# The biaxial strain in the (100) plane at which TaNbSb2 (Imm2) attains a chosen volume per atom

Here the question is at which biaxial strain in the (100) plane the volume per atom of TaNbSb2 (Imm2) comes to 20.800 Å³ (within 0.030 Å³). Calculations with PBEsol in VASP provide the answer. Runs are available at -1.6, -0.8, 0, +0.8 and +1.6 % and at no other settings.

A first run at +1.6 % returns 20.937 Å³. The value so far is too high. Since stretching a crystal usually gives it more volume, the next run moved to +0.8 %, which gave 20.798 Å³.

This is close enough to 20.800 Å³ to satisfy the tolerance, and the search stops at this point. An interpolation between the runs places a value of exactly 20.800 Å³ at roughly +0.812 %.